Search among crystals of space group P-4m2 that contain carbon for a target maximum zone-centre phonon frequency without LO shift

For 9 crystals of space group P-4m2 that contain carbon, the question is which one has a maximum zone-centre phonon frequency without LO shift of 527 cm⁻¹ within 7 cm⁻¹. Runs use MACE-MPA-0 with MACE 0.3.16, one crystal at a time.

The following values of bulk modulus come from earlier calculations on the candidates.

| candidate | bulk modulus (GPa) |
|---|---|
| NbSiC2 | 143.4 |
| SiSnC2 | 151.5 |
| Mg2Co3Cu3C2 | 160.5 |
| WSiC2 | 198.6 |
| Nb3Ga2Fe3C2 | 191.6 |
| Mg2Fe3Co3C2 | 165.9 |
| WGeC2 | 205.6 |
| TiSi3C4 | 181.1 |
| Mn3In2Ru3C2 | 159.1 |

Within crystals of space group P-4m2 that contain carbon, earlier data link a higher bulk modulus with a higher maximum zone-centre phonon frequency without LO shift in most cases. This guides the choice, and the rule is not applied beyond crystals of space group P-4m2 that contain carbon.

The first candidate is WSiC2, with a maximum zone-centre phonon frequency without LO shift of 698 cm⁻¹. Too high: the search moves to a lower bulk modulus, choosing Mn3In2Ru3C2 (159.1 GPa). The result is 492 cm⁻¹. A straight line through the last two results puts the target at a bulk modulus of about 165.8 GPa. Mg2Fe3Co3C2 comes nearest among those left (165.9 GPa) and gives 547 cm⁻¹. The last two results, joined by a straight line, point to a bulk modulus of about 163.4 GPa. Of the remaining crystals, Mg2Co3Cu3C2 (160.5 GPa) is nearest, with 526 cm⁻¹. This crystal is the one sought, and the search ends after four runs.